# HfTaGeO6 (Imm2): finding the pressure that gives the wanted volume per atom

I looked for the pressure that gives HfTaGeO6 (Imm2) a volume per atom of 9.91 Å³, allowing 0.03 Å³ either way. The calculations use PET-OMat-S in UPET. The available runs cover 0, 5, 10 and 15 GPa and nothing in between.

Starting at 0 GPa, I obtain 10.49 Å³. At this point the value was too high, and it is known that pressure lowers the volume per atom. Following that, I tried 5 GPa, which gave 10.28 Å³. A straight line through the last two runs reaches the target at about 13.8 GPa. The nearest setting available is 15 GPa, which gives 9.92 Å³. This result meets the target within the tolerance, and three runs were enough.